# Search for the biaxial strain in the (11-20) plane that gives Al2PN (R3m) a target volume per atom

At which biaxial strain in the (11-20) plane does Al2PN (R3m) have a volume per atom of 15.29 Å³? A deviation of up to 0.03 Å³ is accepted. The search uses PBEsol calculations run in VASP 6.6.1. Calculations can be performed at -1, 0, +1 and +2 % and at no other setting.

The search starts at +1 %. The result is 15.14 Å³. The current value is too low. It is known that stretching a crystal usually gives it more volume. The next setting is chosen on that basis. The run uses +2 %. It gives 15.31 Å³. The tolerance is met. The search concludes with two runs in total. The exact target of 15.29 Å³ corresponds to about +1.88 %. This follows from interpolation between runs.